**A search of crystals of space group P4/mmm that contain platinum by volume per atom**

This section searches 11 crystals of space group P4/mmm that contain platinum for one with a volume per atom of 13.607 Å³. A deviation of 0.200 Å³ is allowed. Each candidate is calculated separately with PBE in VASP. The mean atomic mass is already known for every candidate. It is listed in the table below.

\begin{tabular}{lr}
\hline
candidate & mean atomic mass (u) \\
\hline
In2Pt8P & 165.6 \\
FeNi7Pt6 & 116.9 \\
Mn5Pt2Re & 106.4 \\
TlPt5As & 179.2 \\
In2Pt8As & 169.6 \\
Fe6Pd5Pt & 88.5 \\
Mn2PdPt & 102.8 \\
FeNi6Pt & 75.4 \\
In2Pt8Bi & 181.8 \\
PtW & 189.5 \\
In2Pt8Sb & 173.8 \\
\hline
\end{tabular}

Earlier results for crystals of space group P4/mmm that contain platinum show a trend. Those with a higher mean atomic mass mostly have a larger volume per atom. We use this to guide the choice.

I started with In2Pt8Sb. The calculation gives 17.456 Å³.

The value lies above the target. A crystal with a lower mean atomic mass is therefore next. This is Mn2PdPt, at 102.8 u. The result is 15.218 Å³.

The last result is above the target. So I looked for a lower mean atomic mass. FeNi6Pt has a mean atomic mass of 75.4 u and gives 11.658 Å³.

A linear estimate from the last two results gives a mean atomic mass of about 90.4 u. The closest remaining candidate is Fe6Pd5Pt, at 88.5 u. Its result is 13.846 Å³.

After four runs, no matching crystal was found. The search rule and the earlier results set the expected mean atomic mass between 75.4 u and 88.5 u. However, no untried candidate has a mean atomic mass in this interval. The nearest result belongs to Fe6Pd5Pt, with a value of 13.846 Å³.